The question was at which pressure the volume per atom of LiInPI (R3m) reached 22.92 Å³, within 0.07 Å³. It was answered with PBEsol calculations in GPAW 26.7.0. Runs were available for 0, 0.5, 1 and 2 GPa, and only for these.

The search began at 0 GPa, which gave 24.38 Å³. It is known that pressure lowers the volume per atom. With the value too high, 0.5 GPa was chosen next and gave 23.95 Å³. The straight line through the last two points crossed the target at about 1.70 GPa. At 2 GPa, the nearest setting, the result was 22.94 Å³. Since this met the target within the tolerance, the search was complete after three runs.